The aim of this search is to find the biaxial strain in the (0001) plane at which the mean nearest-neighbour distance of Al2SeS (P-6m2) reaches 2.353 Å, within 0.001 Å. The question is answered with r2SCAN+rVV10 calculations in VASP. The calculations are possible at the settings -2.25, -1.5, -0.75 and 0 % and at no others.

Starting at 0 %, the calculation returns 2.377 Å. So far the value is too high. Since stretching a crystal usually moves its atoms apart, the next setting should lie on the side that corrects this, and -0.75 % was chosen. It gave 2.369 Å. The last two runs define a straight line that crosses the target at about -2.25 %. Of the available settings, -2.25 % is closest, and it yields 2.354 Å. This result lies close enough to the target, so no further runs are needed.